We want the density of TiWSi2 (Pmn2_1) to be 8.486 g/cm³, within 0.010 g/cm³, and vary the biaxial strain in the (010) plane to get there. The calculations use PBEsol in VASP 6.6.1. The available settings are -3.6, -2.4, -1.2 and 0 %. Runs at other values are not possible.

At 0 % the result is 8.380 g/cm³.

So far the result is too low. From physics we know that stretching a crystal usually lowers its density. Following that, the next run is at −1.2 %, which gives 8.481 g/cm³. This is within the tolerance, so the search stops here.